We search for the pressure that brings the minimum optical phonon frequency of KNO3 (R3m) to 94.53 cm⁻¹ ± 7.00 cm⁻¹. All runs use PBEsol in Quantum ESPRESSO. The choice of setting is limited to 0, 4, 8 and 16 GPa.

The search begins at 8 GPa, which gives 173.31 cm⁻¹. This is too high. One run does not show which way to go, so a second run is made at 16 GPa. It gives 227.98 cm⁻¹.

Drawing a straight line through the last two results gives about −3.5 GPa. At 0 GPa, the nearest setting, the result is 95.84 cm⁻¹. This value is within the tolerance of the target. The search took three runs in total.